To find a crystal with a band gap of 2.312 eV, within 0.090 eV, candidates from a set of 15 crystals that contain zinc are calculated one by one. The calculations use WC in GPAW.

The following table collects the formation energy of the candidates, as found in earlier calculations.

| candidate | structure | formation energy (eV/atom) |
|---|---|---|
| Zn2HgTe2Se | I-4m2 | -0.37 |
| LiZnN | half-Heusler | -0.31 |
| Zr2TiZn | P4/mmm | -0.12 |
| ZnAgN | half-Heusler | 0.76 |
| ZnHgSe2 | P3m1 | -0.41 |
| HfZn2SnO6 | R3 | -2.08 |
| ZnSnO3 | R-3 | -1.59 |
| MgZnO2 | Pmn2_1 | -2.07 |
| Zn2SeS | R-3m | -0.48 |
| ZnCdSe2 | P-4m2 | -0.61 |
| CsZn4AsN2 | P4/mmm | 0.05 |
| BaSrZnWO6 | F-43m | -2.52 |
| MgZn3S4 | P-43m | -0.97 |
| MgZnO2 | R3m | -2.06 |
| Mg2ZnPd | Heusler | -0.41 |

Within crystals that contain zinc, previous results show an opposite trend between the two properties: as the formation energy increases, the band gap mostly decreases. The next candidate is chosen with this in mind.

The first candidate is LiZnN, and its band gap comes out as 0.618 eV. To bring the result up, the search picks a crystal with a lower formation energy: MgZnO2 (R3m) (-2.06 eV/atom). It gives 1.609 eV. Too low, so the next choice is BaSrZnWO6, whose formation energy is lower (-2.52 eV/atom). The result is 2.915 eV. Drawing a straight line through the last two points gives a formation energy of roughly -2.31 eV/atom for the target, and the nearest remaining candidate, HfZn2SnO6 (-2.08 eV/atom), yields 2.374 eV. It matches the target of 2.312 eV, so the search ends here.